# Identifying, among crystals of space group F-43m that contain oxygen, a crystal with a specified elastic constant C11

The aim here is to identify, among 8 crystals of space group F-43m that contain oxygen, a crystal whose elastic constant C11 equals 66 GPa within 8 GPa. Candidates are calculated one after another with LDA in SIESTA.

Earlier calculations provide the volume per atom for every candidate, as given in the following table.

```
candidate  volume per atom (Å³)
Mg4HfSiO8                 10.24
BaSnSO6                   12.20
Mg4SiSnO8                 10.23
HgSO4                     24.36
SiSn6O8                   17.59
MgGa4CdO8                 10.82
SnSiO4                    22.39
TiSiO4                    20.23
```

Among crystals of space group F-43m that contain oxygen, a larger volume per atom has in earlier results mostly gone together with a lower elastic constant C11. The search draws on this tendency.

The first candidate is Mg4SiSnO8, for which the elastic constant C11 comes out as 255 GPa.

The result lies above the target. A candidate with a larger volume per atom is therefore selected, namely SnSiO4, at 22.39 Å³, and its calculation yields 119 GPa.

This result is too high, so a crystal with a larger volume per atom is taken next: HgSO4, with a volume per atom of 24.36 Å³. It gives 64 GPa.

This identifies the crystal sought, and the search concludes after three runs.